The search covers 10 crystals of four elements. Target: a band gap of 0.72 eV, within 0.10 eV. Each candidate is calculated in turn, with revPBE+D3(BJ) in Quantum ESPRESSO. Before these calculations, each structure was relaxed with PBEsol.

Below, each candidate appears with its known mean atomic mass.

```
candidate    structure  mean atomic mass (u)
Zn3AlInO6          R3m                    39
Mg2SiGeO6           Cm                    25
GaIn2AsN2         Imm2                    67
Al5GaP3N3         P3m1                    28
LiGa3Tl3Bi        P4mm                   130
Sr2CN2Cl2         C2/m                    41
Al4SbAs2P         P3m1                    51
Ga3B3Sb4As2         Cm                    73
MgZnSi2N4           Pc                    25
AlBAsN             R3m                    32
```

The choice is guided by earlier results for crystals of four elements. There, a higher mean atomic mass usually means a smaller band gap.

First up: LiGa3Tl3Bi, with a calculated band gap of 0.00 eV.

This undershoots. The search turns to Ga3B3Sb4As2, whose mean atomic mass is lower at 73 u. The result is 0.00 eV.

The value lies below the target. A candidate with a lower mean atomic mass is needed. GaIn2AsN2, at 67 u, gives 0.00 eV.

Too low. Al4SbAs2P, with a lower mean atomic mass of 51 u, comes next. It yields 0.53 eV.

Fitting a straight line to the last two points gives a mean atomic mass of about 45 u. Sr2CN2Cl2, at 41 u, is the nearest match left. It yields 4.66 eV.

The search ends without a match. Based on the results so far and the rule that guided the search, the wanted crystal should have a mean atomic mass between 41 u and 51 u. No untried candidate falls in that range. The closest result was that of Al4SbAs2P, at 0.53 eV.